The question is which of 12 films with (11-20) faces has an ionisation energy of 5.9 eV, within 0.1 eV. The ionisation energy is calculated with SCAN in VASP, one candidate at a time. Before these calculations, each structure was relaxed with PBE.

The following table gives, for each candidate, the band gap obtained in earlier calculations.

| candidate | crystal structure | film | band gap (eV) |
|---|---|---|---|
| RhAgO2(11-20) | R-3m | 6.2 Å | 0.42 |
| Mg3Bi2(11-20) | P-3m1 | 4.7 Å | 1.06 |
| AlGaInAs3(11-20) | P3m1 | 10.4 Å | 1.11 |
| YAlO3(11-20) | R-3c | 10.6 Å | 4.55 |
| LaLu2ScO6(11-20) | – | 8 Å, Sc at the surface | 3.16 |
| Ga2In3Sb2As3(11-20) | R3m | 4.4 Å | 1.41 |
| CsNaCl2(11-20) | R-3m | 11.1 Å | 4.86 |
| ZnCdBrN(11-20) | R3m | 6.9 Å | 0.75 |
| Al2BAs3(11-20) | P3m1 | 7.7 Å | 1.10 |
| Al4GaP5(11-20) | R3m | 5.8 Å | 0.67 |
| KBrO3(11-20) | R3m | 6.0 Å | 5.08 |
| AlInSbAs(11-20) | R3m | 8.8 Å | 1.12 |

Among films with (11-20) faces, a larger band gap has generally gone together with a higher ionisation energy in earlier results, which helps to decide which candidate to try.

Starting with LaLu2ScO6(11-20), the calculation gives 5.2 eV.

To bring the result up, a crystal with a larger band gap is needed, and CsNaCl2(11-20), with a band gap of 4.86 eV, gives 5.9 eV.

The result lies within the allowed deviation from the target, and this crystal ends the search.